**A search among crystals of space group P1 for a chosen Debye temperature**

Among 12 crystals of space group P1, a crystal with a Debye temperature of 265.08 K, within 10.00 K, was sought. Candidates were calculated one after another with MACE-MPA-0 in MACE 0.3.16. Earlier calculations had provided the volume per atom for every candidate. These values are given in the following table.

| candidate | volume per atom (Å³) |
|---|---|
| Ni2PdSn4 | 19.31 |
| ScAlGa2In4O12 | 12.63 |
| HfW3Se8 | 20.35 |
| MgZn3Si4N8 | 10.69 |
| La3Y3TaNbS14 | 23.87 |
| HfV3Se8 | 20.59 |
| AlGa3InBP6 | 20.00 |
| LuYNb2O8 | 12.26 |
| Mg2InCuSe4 | 26.24 |
| Si2SnS3O3 | 19.20 |
| Ta3NbV2N3 | 12.69 |
| BPS3O | 17.55 |

For crystals of space group P1, a larger volume per atom had mostly coincided with a lower Debye temperature in earlier results, so candidates were selected with this in mind.

For the first candidate, AlGa3InBP6, the calculation gave a Debye temperature of 395.75 K.

To bring the value down, the search moved to a larger volume per atom: La3Y3TaNbS14, with 23.87 Å³, gave 261.55 K.

It was thus the crystal the search had aimed at, and no further candidates were examined.